A mean nearest-neighbour distance of 2.64 Å, within 0.05 Å, is the target. The 16 candidates are crystals that contain gallium, and each is calculated individually with rev-vdW-DF2 in Quantum ESPRESSO. For all candidates, the mean atomic mass is known in advance. It is listed in the following table.

```
candidate	structure	mean atomic mass (u)
Ga2SeSO	P-6m2	53.3
GaB3AsN3	Cm	27.4
AlGaAu6H12	R-3m	64.5
GaGe2BiSe5	P3m1	91.0
GaGe2SbS5	P3m1	55.2
Ga3B3AsN5	P3m1	32.2
LiGa3As2Se2	P-4m2	65.5
GaBN2	Pmm2	27.1
GaSe	P6_3mc	74.3
Ga2TeSe	P3m1	86.5
Ga2SbBr	P-6m2	85.3
YGaGe2Te5	R3m	104.7
GaTe	R3m	98.7
Ga2B2PN3	Pmm2	29.3
Ga2PN	P-6m2	46.1
Ga4PN3	P-6m2	44.0
```

Among crystals that contain gallium, a higher mean atomic mass mostly goes with a larger mean nearest-neighbour distance, as earlier results show. The search uses this to choose the next candidate.

The first candidate, GaSe, gives 2.46 Å. Being below the target, this calls for a candidate with a higher mean atomic mass. Ga2SbBr, at 85.3 u, gives 2.68 Å. The search concludes with Ga2SbBr. Its result of 2.68 Å meets the target of 2.64 Å.